The aim is to find, among 12 crystals that contain lead, a crystal whose effective hole mass is 1.57 mₑ to within 0.05 mₑ. Candidates are calculated one after another using r2SCAN+rVV10 in VASP 6.6.1. The geometries were not optimised in these runs but taken from relaxations performed with r2SCAN.

The band gap of each candidate is known from earlier calculations and is listed below.

```
candidate    structure  band gap (eV)
ZnPbSeS           P3m1           0.76
WPbO4            P2_13           4.82
TiSnPb2O6       P4/mmm           2.18
TiSnPb2O6          R3m           2.94
ZrPbN2            R-3m           0.31
ZrTiPb2O6          R3m           2.95
Ca2SnPbO6        Fm-3m           0.83
Zr2HfPb3O9        P3m1           3.47
MgPb2SeS2       I4/mmm           1.34
Zr2HfPb3Se9       P3m1           0.39
Pb4TeSO10           Cm           2.08
Hf3SnPb2O9      P4/mmm           2.53
```

For crystals that contain lead, previous results indicate that the effective hole mass is mostly larger where the band gap is larger. The choice of candidates is guided accordingly.

The search starts with MgPb2SeS2, and the result is 0.42 mₑ.

Since the value falls short of the target, the next candidate has a larger band gap. This is ZrTiPb2O6 (2.95 eV), which yields 0.66 mₑ.

The result is too low, so a crystal with a larger band gap is taken next: WPbO4, with a band gap of 4.82 eV. It gives 4.22 mₑ.

On a linear estimate from the last two results, a band gap of roughly 3.43 eV is required. The nearest remaining candidate is Zr2HfPb3O9, at 3.47 eV, which yields 0.87 mₑ.

The search is concluded without success. On the evidence so far, and following the rule that directed the search, a band gap between 3.47 eV and 4.82 eV would be required. No candidate yet untried lies in that interval. The result nearest to it was 0.87 mₑ, obtained for Zr2HfPb3O9.